Finding the biaxial strain in the (110) plane that gives GaN (zinc blende) a chosen minimum direct gap

This part searches for a value of the biaxial strain in the (110) plane that brings the minimum direct gap of GaN (zinc blende) to 2.98 eV. Results within 0.02 eV count as a match. The method is G0W0@PBE, and the program is VASP. The structures used here come from an earlier relaxation with PBEsol. The set of possible settings is -2.4, -1.2, 0, +1.2 and +2.4 %, and no others can be run.

At 0 %, the first run gives 2.90 eV. The result is below the target. With only one run, the direction is not yet known. A second run at +2.4 % gives 2.40 eV.

The last step was in the wrong direction. The search turns around. The run at -1.2 % gives 2.98 eV. The target of 2.98 eV is met within the tolerance. The search took three runs.

Here are all the runs in the order they were carried out.

```
strain (%)	minimum direct gap (eV)
0	2.90
2.4	2.40
-1.2	2.98
```